We search 12 crystals that contain sulfur for a minimum direct gap of 3.04 eV, allowing 0.09 eV. The minimum direct gap of each candidate is computed separately with DD-RSH-CAM in VASP. Structures used here come from earlier relaxations with r2SCAN. We start from the mean atomic mass of each candidate, already available and shown below.

| candidate | structure | mean atomic mass (u) |
|---|---|---|
| Mg2SeS | P-4m2 | 40 |
| Li2CuPS4 | I-4 | 30 |
| AlGaAg2S4 | I-4 | 55 |
| ZnS | wurtzite | 49 |
| MgZnS2 | R3m | 38 |
| Sr2SeS | R-3m | 72 |
| CuAg2PS4 | I-4 | 55 |
| MgS | R3m | 28 |
| Na2AlGaS4 | I-4 | 34 |
| Mg2SeS | R-3m | 40 |
| Zn3CdSeS3 | P3m1 | 60 |
| Ca2SeS | P-4m2 | 48 |

Earlier results for crystals that contain sulfur show that those with a higher mean atomic mass mostly have a smaller minimum direct gap. This guides the choice of candidates.

The first candidate is MgZnS2, and its minimum direct gap comes out as 4.67 eV.

Since the value is above the target, we turn to Zn3CdSeS3, with a higher mean atomic mass of 60 u. It returns 3.08 eV.

This is within the tolerance, so this crystal is the one sought.